### The minimum direct gap of crystals of three elements and the search for a target value

The question in this part is which of 17 crystals of three elements has a minimum direct gap of 4.67 eV, within 0.20 eV, where the minimum direct gap is calculated for one candidate at a time with HSE06 in VASP. These calculations start from crystal structures which had been relaxed with LDA beforehand.

The following table gives the mean atomic mass of each candidate, which was known before the search.

| candidate | structure | mean atomic mass (u) |
|---|---|---|
| Y2SO2 | P-3m1 | 48 |
| AlBAs2 | R3m | 47 |
| Li2HfO3 | C2/m | 40 |
| TaVO5 | Pm | 45 |
| SiSe2O6 | P2_1/c | 31 |
| Pb4Se3S | Imm2 | 137 |
| Li8SnO6 | P6_3cm | 18 |
| ScInN2 | P3m1 | 47 |
| K2PdC2 | P-3m1 | 42 |
| AlAgTe2 | I-42d | 98 |
| Zn5HgTe6 | P3m1 | 108 |
| Li2MnO3 | C2/m | 19 |
| Al2GaN3 | P6_3mc | 28 |
| Zn2TeSe | P3m1 | 84 |
| TiBr2O | P4/mmm | 56 |
| TiSi2O6 | C222 | 22 |
| BaZrO3 | cubic perovskite | 55 |

The choice of candidates was guided by earlier results for crystals of three elements, which show that those with a higher mean atomic mass mostly have a smaller minimum direct gap.

Starting with Pb4Se3S, the minimum direct gap comes out as 1.56 eV. As this is too low, a crystal with a lower mean atomic mass was needed, so Zn2TeSe (mean atomic mass of 84 u) came next and gave 1.67 eV. Since the result is too low, I chose a crystal with a lower mean atomic mass next, namely Al2GaN3 (28 u), and it gives 4.74 eV. This value is sufficiently close to the target, so this crystal is the one the search was aiming for.